Using PBE in Quantum ESPRESSO, we calculate the minimum direct gap of 12 crystals that contain gallium one at a time until one comes to 0.80 eV, within 0.07 eV.

The mean atomic mass needs no new calculation. The values for all candidates are these:

```
candidate   structure  mean atomic mass (u)
GaN         rock salt                  41.9
YGa3N4             Pm                  44.3
GaPb2SbO6      P4/mmm                  70.2
AlGa4As5          R3m                  68.0
Sc4GaIn2N7       Imm2                  41.2
ScZn3GaO6         R3m                  37.0
Ga2InP3            R3                  57.9
Al4Ga3BN8          Pm                  27.5
CaGa2P2      P6_3/mmc                  48.3
Ga2S3              Cc                  47.1
Al6GaBAs8       P-42m                  52.6
Al4GaIn2N7       Imm2                  36.1
```

Previous results for crystals that contain gallium point to a simple trend, in which those with a higher mean atomic mass mostly have a smaller minimum direct gap. The choice of candidates follows this trend.

We start with Al4Ga3BN8, which gives 3.03 eV.

To bring the result down, we choose AlGa4As5, whose mean atomic mass is higher at 68.0 u. The calculation gives 0.36 eV.

The straight line through the last two results meets the target at a mean atomic mass of about 61.3 u, so Ga2InP3, with 57.9 u, comes next. It gives 0.80 eV.

At 0.80 eV, the value for Ga2InP3 meets the target of 0.80 eV, and we stop after three runs.